Among 11 crystals that contain calcium, a crystal is sought whose formation energy is −1.88 eV/atom, within 0.09 eV/atom. Each candidate is calculated in turn with PBE, using CP2K 2026.2. Earlier calculations give the mean nearest-neighbour distance of each candidate, listed below.

| candidate | structure | mean nearest-neighbour distance (Å) |
|---|---|---|
| Ca2ZrTiO6 | I4/m | 2.0838 |
| CaOsO3 | I4/mcm | 2.0593 |
| CaOsSO2 | P4/mmm | 2.2243 |
| CaZn3O4 | Cm | 2.0260 |
| Ca3AsPO8 | R3m | 1.7924 |
| CaTiSeO2 | P3m1 | 2.1679 |
| CaNbO3 | cubic perovskite | 2.1795 |
| Ca4InBi | P4mm | 3.2644 |
| Ca2SnPbO6 | C2/m | 2.1654 |
| CaIrSi3 | I4mm | 2.5250 |
| CaZnO2 | P-6m2 | 2.1928 |

For crystals that contain calcium, previous results indicate that the formation energy is mostly higher where the mean nearest-neighbour distance is larger. Candidates are chosen accordingly. The first candidate is Ca2ZrTiO6, whose formation energy comes out as −3.17 eV/atom. This is too low, so a crystal with a larger mean nearest-neighbour distance is taken next: CaIrSi3, whose mean nearest-neighbour distance is 2.5250 Å. It gives −0.57 eV/atom. A linear estimate places the target at a mean nearest-neighbour distance of about 2.3027 Å. Among the remaining candidates, CaOsSO2 is nearest with 2.2243 Å, and its result is −1.26 eV/atom. This is too high, so a crystal with a smaller mean nearest-neighbour distance is taken next: Ca2SnPbO6, whose mean nearest-neighbour distance is 2.1654 Å. It gives −1.89 eV/atom. This lies within the tolerance of the target, and the crystal is the one looked for. The search ends after four runs.